The shear modulus of 9 crystals that contain tantalum is calculated one by one with PET-OMAD-S in UPET 0.3.1 until one comes to 102.2 GPa within 3.0 GPa. For each candidate, the formation energy is known from earlier calculations:

| candidate | formation energy (eV/atom) |
|---|---|
| TaNbRe2Si8 (P-1) | -0.4870 |
| TaNbAl6 (C2/m) | -0.3646 |
| Zr2TaC3 (I4/mmm) | -0.8923 |
| ZrTaSi (Fmmm) | -0.7270 |
| Ti2TaMoSi4 (Pmm2) | -0.4642 |
| TaW6Mo (P2/m) | -0.0275 |
| HfTa2SiC4 (P3m1) | -0.0343 |
| Ta3As2P (Cmcm) | -0.6191 |
| TaNb4C5 (R-3m) | -0.6409 |

Among crystals that contain tantalum, a higher formation energy has mostly gone with a lower shear modulus in earlier results. The choice of the next candidate relies on this, within crystals that contain tantalum only.

Starting with Zr2TaC3, the calculated shear modulus is 159.3 GPa.

The next candidate, Ti2TaMoSi4, has a higher formation energy of -0.4642 eV/atom and gives 60.3 GPa.

A linear estimate through the last two points gives a formation energy of about -0.6454 eV/atom, so TaNb4C5, at -0.6409 eV/atom, is next. It yields 138.6 GPa.

A straight line through the last two results puts the target at a formation energy of about -0.5588 eV/atom. Ta3As2P comes nearest among those left (-0.6191 eV/atom) and gives 104.0 GPa.

This crystal is the one that was looked for. No further candidates are checked.